**Setting the mean nearest-neighbour distance of Ba2PdO3 (Immm) with the share of Ba replaced by Ca: a worked example**

Which share of Ba replaced by Ca gives Ba2PdO3 (Immm) a mean nearest-neighbour distance of 2.2575 Å? We accept any result within 0.0080 Å. To find out, we run vdW-DF-cx calculations in SIESTA. Only the following settings can be chosen for a run: 0, 25, 50, 75 and 100 %.

First we try 75 %. We obtain 2.1305 Å. The result is below the target. We do not yet know the direction to move. We try 50 % and get 2.1723 Å. We are getting closer. To reach the target, we go further, to 25 %. This yields 2.2080 Å. We moved in the right direction, but not far enough. The next run is further on, at 0 %. It gives 2.2555 Å. That is what we wanted. The target of 2.2575 Å is reached within the tolerance, and the search ends after four runs.